Which of these 8 crystals of three elements has an effective hole mass of 0.632 mₑ, within 0.020 mₑ? We calculate the effective hole mass with vdW-DF-cx in SIESTA 5.4.2, one candidate at a time. Keep in mind that the structures were not relaxed with the same method: the relaxation was done with PBE+D3(BJ).

From earlier calculations we already know the minimum direct gap of every candidate. These values are collected in the following table.

| candidate | minimum direct gap (eV) |
|---|---|
| InSbI6 (R3) | 1.608 |
| AlInSe3 (Cm) | 1.293 |
| WTeSe (P-6m2) | 0.640 |
| ScSbI6 (R3) | 2.128 |
| In2SeS (Cm) | 0.513 |
| YSbI6 (R3) | 2.562 |
| W3MoS8 (Imm2) | 1.585 |
| Ti2Sn3S10 (C2/m) | 0.659 |

Earlier results for crystals of three elements show that those with a larger minimum direct gap mostly have a larger effective hole mass. We use this to guide the choice. For In2SeS, our first candidate, the calculation gives 0.176 mₑ. To bring the result up, we pick a crystal with a larger minimum direct gap, namely W3MoS8 at 1.585 eV. The calculation gives 0.646 mₑ. That is within the tolerance, so this crystal is the one we wanted.